We screen 11 crystals of three elements for a maximum zone-centre phonon frequency without LO shift of 164.19 cm⁻¹, allowing 20.00 cm⁻¹, with sequential MACE-MPA-0 calculations in MACE. For every candidate, the mean atomic mass is already known and appears in the table below.

| candidate | structure | mean atomic mass (u) |
|---|---|---|
| CoMoSi4 | Cmme | 44.5 |
| Cs2IBr | P4/mmm | 118.2 |
| TiNbCo6 | P-6m2 | 61.8 |
| ZrTiGe | P-62m | 70.6 |
| NbAl5Ni4 | P4/mmm | 46.3 |
| GaIn3P4 | Cmmm | 67.3 |
| Fe2Mo2N | P4/mmm | 63.5 |
| Zr2Ta5C7 | C2/m | 83.7 |
| AlCuRh | Pmmm | 64.5 |
| Nb3Al3C4 | P3m1 | 40.8 |
| Zn2TeSe | R-3m | 84.3 |

The choice of candidates follows a trend seen in earlier results for crystals of three elements. In these, a higher mean atomic mass usually comes with a lower maximum zone-centre phonon frequency without LO shift.

TiNbCo6 comes first, with a calculated maximum zone-centre phonon frequency without LO shift of 248.42 cm⁻¹.

To bring the value down, we move to ZrTiGe, which has a higher mean atomic mass (70.6 u). Its result is 274.65 cm⁻¹.

With ZrTiGe, the value moves the wrong way, which shows that factors besides the mean atomic mass matter. We proceed with further candidates. Since the result is too high, the next candidate has a higher mean atomic mass. Zr2Ta5C7 (83.7 u) gives 686.55 cm⁻¹.

The rule of thumb fails for Zr2Ta5C7, whose result lies further from the target. The mean atomic mass alone thus does not determine the result, and we continue. Since the result is too high, the next candidate has a higher mean atomic mass. Cs2IBr (118.2 u) gives 83.00 cm⁻¹.

The value falls short of the target. We therefore choose Zn2TeSe, whose mean atomic mass is lower at 84.3 u, and obtain 151.82 cm⁻¹.

This crystal is therefore the one we look for, and the search ends.